### Screening of crystals that contain arsenic for a wanted elastic constant C33

Which of 12 crystals that contain arsenic has an elastic constant C33 of 68.07 GPa, within 5.00 GPa, is determined with MACE-MPA-0+D3(BJ) in MACE, the elastic constant C33 being calculated for one candidate at a time. The mean nearest-neighbour distance of each candidate is known from earlier calculations and is listed below.

<table>
<tr><th>candidate</th><th>structure</th><th>mean nearest-neighbour distance (Å)</th></tr>
<tr><td>B6As5N</td><td>P31m</td><td>1.879</td></tr>
<tr><td>AgBiAsI</td><td>R3m</td><td>2.887</td></tr>
<tr><td>AlGaIn3As5</td><td>R3m</td><td>2.529</td></tr>
<tr><td>Al5Sb2As3</td><td>R3m</td><td>2.485</td></tr>
<tr><td>In4As2PN</td><td>I-4</td><td>2.350</td></tr>
<tr><td>Al7Sb3As4</td><td>R3m</td><td>2.500</td></tr>
<tr><td>As2Te2S</td><td>R3m</td><td>2.734</td></tr>
<tr><td>Sb3AsTe4Se2</td><td>R3m</td><td>2.914</td></tr>
<tr><td>GePbAsP</td><td>R3m</td><td>2.456</td></tr>
<tr><td>GaIn3Bi2As2</td><td>P-4m2</td><td>2.695</td></tr>
<tr><td>Al3Ga2As3P2</td><td>R3m</td><td>2.404</td></tr>
<tr><td>Al5As3P2</td><td>R3m</td><td>2.402</td></tr>
</table>

Earlier results for crystals that contain arsenic show that a larger mean nearest-neighbour distance mostly goes with a lower elastic constant C33. This is used to guide the choice. The first candidate is AgBiAsI, for which an elastic constant C33 of 47.87 GPa is obtained. The result falls short of the target, and a candidate with a smaller mean nearest-neighbour distance is therefore chosen, namely As2Te2S (2.734 Å). It yields 59.99 GPa. A mean nearest-neighbour distance of about 2.632 Å is estimated for the target by a straight line through the last two points. GaIn3Bi2As2, with 2.695 Å, comes nearest and yields 65.44 GPa. This crystal is therefore the one sought, and the search is ended.